Sought: the biaxial strain in its plane that gives HfTeSe (single layer) a film height of 3.38 Å, within 0.01 Å. All runs were made with PBEsol in Quantum ESPRESSO 7.5. No settings other than -1, 0, +1 and +2 % were considered in the calculations.

The first run, at +1 %, gives 3.30 Å. The value is too low. Since one run does not show which way to go, a second run is made at +2 %. It gives 3.27 Å. By a linear estimate from the last two runs, the target lies at about -1.7 %. The run is made at the nearest available setting, -1 %, and gives 3.38 Å. The deviation from the target is within the tolerance. The search was therefore closed.